Locating the strain along [001] under uniaxial stress at which Mg3Zn5O8 (Pm) attains a target transverse strain

The aim is to find the strain along [001] under uniaxial stress that brings the transverse strain of Mg3Zn5O8 (Pm) to -0.763 % with a tolerance of 0.070 %. Calculations are carried out at the PET-OMAD-S+D3(BJ) level in UPET. The search is restricted to the discrete settings -2, -1, +1 and +2 %.

Starting at +1 %, we obtain -0.357 %.

The result to date is too high. It is established that a crystal that is stretched in one direction usually shrinks across it, so the search continues with +2 %, for which a value of -0.724 % is obtained.

The search is complete: +2 % gives -0.724 %, meeting the target after two runs.